Biaxial strain in the (110) plane as a control parameter for the maximum zone-centre phonon frequency without LO shift of ScS (rock salt)

This section describes a search for the biaxial strain in the (110) plane that brings the maximum zone-centre phonon frequency without LO shift of ScS (rock salt) to 343 cm⁻¹, with a tolerance of 2 cm⁻¹. All runs use PBEsol in GPAW. Calculations can be performed only at -1.5, -0.75, 0, +0.75 and +1.5 %.

The search is started at +0.75 %, where 328 cm⁻¹ is found. The result is too low, and one run does not show which way the setting should be changed. A second run is therefore made at +1.5 %, giving 326 cm⁻¹. To reverse the last change, which led away from the target, the next run is placed at 0 %. The result is 329 cm⁻¹. The value moved toward the target without reaching it. The setting is therefore advanced further, to −0.75 %, where 344 cm⁻¹ is obtained. This is within the tolerance around the target of 343 cm⁻¹, and the search is ended after four runs. For a result of exactly 343 cm⁻¹, interpolation between the runs gives a setting of approximately −0.700 %.